Searching crystals that contain phosphorus for a crystal with a target maximum atomic spin moment

Among 9 crystals that contain phosphorus, I searched for one whose maximum atomic spin moment is 4.0 μB to within 0.2 μB. Each candidate was calculated separately with PBE+U in VASP.

From earlier calculations I already have the volume per atom for every candidate, as shown in the following table.

| candidate | volume per atom (Å³) |
|---|---|
| Eu2Cu12P7 (P-3) | 14.7 |
| MnFe3P4O16 (Pm) | 12.0 |
| Gd2Cu6P5 (I4/mmm) | 15.6 |
| EuGdMgP2 (Cmc2_1) | 24.2 |
| NaFeP2O7 (P2_1) | 12.6 |
| Eu2GeP2 (Ibam) | 25.7 |
| GdMn5P3 (Cmcm) | 13.6 |
| BaNiP2O7 (P-1) | 13.5 |
| Ti2NiP2O10 (P2_1/c) | 11.9 |

For crystals that contain phosphorus, earlier results show that a larger volume per atom mostly goes with a larger maximum atomic spin moment, and I choose the next candidate on that basis. I began with GdMn5P3, whose maximum atomic spin moment I calculated as 6.9 μB. To bring the value down, I picked Ti2NiP2O10, with a smaller volume per atom (11.9 Å³), and got 1.8 μB. From a straight line through the last two results, the target lies at a volume per atom of about 12.6 Å³. The run for NaFeP2O7, the nearest remaining candidate at 12.6 Å³, gave 4.4 μB. The result is above the target. Next came MnFe3P4O16, with a smaller volume per atom of 12.0 Å³, which gave 4.3 μB. After four runs, I am ending the search without a match. Based on the results so far and the rule guiding the search, the crystal I am looking for should have a volume per atom between 11.9 Å³ and 12.0 Å³, but none of the untried candidates falls in that range. The closest result was that of MnFe3P4O16, with 4.3 μB.